The aim is the thickness of a film with (110) faces that brings the mean nearest-neighbour distance of AlP (zinc blende) to 2.3005 Å, within 0.0030 Å. Calculations with PBE in the unnamed plane-wave code answer this. Runs exist for 3.9, 7.7, 11.6 and 15.5 Å and for no other setting.

A first run at 15.5 Å gives 2.3636 Å. The first run, at the limit of the available settings, gave too high a value. Only the settings on one side are left, and 7.7 Å is tried next: 2.3463 Å. The result moved toward the target without reaching it, so we continue to 3.9 Å, which gives 2.3002 Å. The result matches the target of 2.3005 Å within tolerance, and no further runs are needed.